## Locating a prescribed defect formation energy within point defects in crystals that contain titanium

The task is to find a crystal with a defect formation energy of −1.71 eV, within 0.30 eV, among 8 point defects in crystals that contain titanium. Each candidate is calculated separately with PBEsol in Quantum ESPRESSO. Previous calculations supply the maximum shift of a host atom for all candidates. They are listed below.

```
candidate  crystal structure                                                     defect  max. shift of a host atom (Å)
MgTiO3                  C2/m                  O vacancy (3-fold site), cell of 29 atoms                          0.289
TiNbPb2O6             P4/mmm                 O vacancy (next to 2 Nb), cell of 29 atoms                          0.189
Ti5CN4                  C2/m                  N vacancy (site 1 of 2), cell of 29 atoms                          0.113
TiGeO4                  Cmmm                               Ti vacancy, cell of 23 atoms                          0.183
Ti3Al               P6_3/mmc                           H interstitial, cell of 25 atoms                          0.024
ZrTiSi4                 Amm2                               Ti vacancy, cell of 29 atoms                          0.155
Hf3TiC2N2                R3m  N-on-C antisite (next to 3 Hf and 3 Ti), cell of 32 atoms                          0.025
ZrTiNbN3                Imm2                               Ti vacancy, cell of 29 atoms                          0.133
```

For point defects in crystals that contain titanium, previous results link the two properties. A larger maximum shift of a host atom usually comes with a higher defect formation energy. This guides the choice. The search starts with the O vacancy in MgTiO3. The result is 6.23 eV. The result exceeds the target. We therefore turn to the Ti vacancy in ZrTiSi4, whose maximum shift of a host atom of 0.155 Å is smaller. Its value is 2.99 eV. Since the value is too high, the next candidate should have a smaller maximum shift of a host atom. For the N-on-C antisite in Hf3TiC2N2 (0.025 Å), the result is −1.86 eV. With this result the target is met within the tolerance. This crystal is the answer, and the search took three runs.